Question: at which biaxial strain in the (0001) plane does the elastic constant C12 of MgZnO2 (P3m1) reach 123.1 GPa, within 0.9 GPa? We answer it with calculations using PBEsol in Quantum ESPRESSO. The available settings are -2, -1, 0, +1 and +2 %. There are no runs at any other setting.

First run, at 0 %: 114.0 GPa.

Too low, and one run alone gives no direction. At +1 % the result is 109.8 GPa.

A straight line through the last two runs reaches the target at about -2.2 %. The nearest available setting is -2 %, which gives 123.7 GPa.

That meets the target of 123.1 GPa within the tolerance, which ends the search.